We looked for the strain along [100] under uniaxial stress at which the transverse strain of SnSiO4 (Cmmm) comes to -0.12 %, allowing a tolerance of 0.02 %. Each run used LDA in Quantum ESPRESSO 7.5. Bear in mind that we can only look at -1, -0.5, +0.5 and +1 %, since those are the settings for which runs can be done here.

The first run, at -0.5 %, gives 0.11 %. The value so far is too high. Since a crystal that is stretched in one direction usually shrinks across it, the next setting to try is +0.5 %, which gives -0.12 %. That is close enough to the target of -0.12 %, and the search ends.